The question is which of 9 crystals of space group Im-3m has a density of states near the Fermi level of 0.676 states/eV per atom, to within 0.030 states/eV per atom. The density of states near the Fermi level is calculated for one candidate at a time with LDA in FLEUR. Before these calculations, all structures were relaxed with r2SCAN. The mean atomic mass is available for all the candidates, as follows.

```
candidate  mean atomic mass (u)
V7Rh                       57.4
V7Cu                       52.5
MnNi4Ge3                   63.4
AlNi4Ge3                   60.0
InNi4Ge3                   70.9
TiNi4Ge3                   62.6
GaNi4Ge3                   65.3
V7Ru                       57.2
V7Pt                       69.0
```

Previous results suggest that, for crystals of space group Im-3m, the density of states near the Fermi level is mostly lower where the mean atomic mass is higher. Candidates are picked with this in mind. We begin with V7Rh. Its density of states near the Fermi level is calculated as 1.230 states/eV per atom. Since that is too high, GaNi4Ge3 is run next for its higher mean atomic mass (65.3 u). It gives 0.432 states/eV per atom. Linear estimate from the last two results: a mean atomic mass of about 62.9 u. The closest remaining candidate is TiNi4Ge3, at 62.6 u, which gives 0.709 states/eV per atom. The last two results, joined by a straight line, point to a mean atomic mass of about 62.9 u. Running MnNi4Ge3 (63.4 u), the nearest remaining, gives 0.686 states/eV per atom. That matches the target of 0.676 states/eV per atom. Search closed after four runs.